Target width of the top valence band for GaN (wurtzite): scan of pressure

Calculations with PBE in the unnamed plane-wave code determine the pressure that brings the width of the top valence band of GaN (wurtzite) to 3.13 eV within 0.03 eV. The available settings are limited to -2, -1, 0, 0.9, 2.1, 4.5, 9, 15, 22.5 and 30 GPa.

First run at 0 GPa gives 2.67 eV. The value is too low, and the direction is not yet known. A second run at 4.5 GPa gives 2.75 eV. The last two runs, joined by a straight line, put the target near 25.87 GPa. At 22.5 GPa, the closest setting available: 3.03 eV. A straight line through the last two runs reaches the target at about 28.93 GPa. The nearest available setting, 30 GPa, gives 3.13 eV. That matches 3.13 eV within tolerance, and the search stops here, after four runs.